### Finding the thickness of a hydrogen-capped film with (11-20) faces that gives Ge (P6_3/mmc) the wanted minimum direct gap

At which thickness of a hydrogen-capped film with (11-20) faces does the minimum direct gap of Ge (P6_3/mmc) reach 1.4 eV, within 0.1 eV? We answer this with PBE calculations in SIESTA. We take the structures from an earlier relaxation with PBEsol. The workflow accepts only 4, 6, 8 and 10 Å as settings, so the answer has to come from this list.

We begin with 6 Å, which gives 2.5 eV. This is too high, and one run does not show which way to go, so we try 8 Å next. It gives 1.8 eV. The direction is right but the step falls short. A run at 10 Å gives 1.4 eV. The result falls within the tolerance, and we stop after three runs.